The question is which of 9 crystals of four elements has an effective hole mass of 0.746 mₑ, within 0.030 mₑ. It is answered by calculating the effective hole mass of the candidates one by one, with rVV10 in VASP. For the relaxation of the crystal structures, which was done before these calculations, PBEsol had been used.

Before the search is started, the known values of minimum direct gap for the candidates are listed, taken from earlier calculations.

```
candidate           minimum direct gap (eV)
K2HgCl2F2 (I4/mmm)                    3.315
Al2GaBN4 (I-42m)                      3.224
YScGaN3 (P3m1)                        1.816
Ga6SbAsP4 (Cm)                        0.653
K2ZnCl2F2 (I4/mmm)                    4.451
K2CdCl2F2 (I4/mmm)                    4.314
K2MgCl2F2 (I4/mmm)                    4.882
YSc2InN4 (I-4m2)                      0.769
AlGaIn4P6 (Cm)                        0.922
```

For crystals of four elements, the minimum direct gap and the effective hole mass have mostly risen together in earlier results: a larger minimum direct gap went with a larger effective hole mass. The next candidate is chosen on this basis.

The calculation is first made for K2HgCl2F2, giving 0.560 mₑ. The value is too low. The next candidate is therefore K2CdCl2F2, whose minimum direct gap of 4.314 eV is larger, and 0.737 mₑ is found for it. The target, 0.746 mₑ, is met within the tolerance, so the search ends with this crystal after two runs.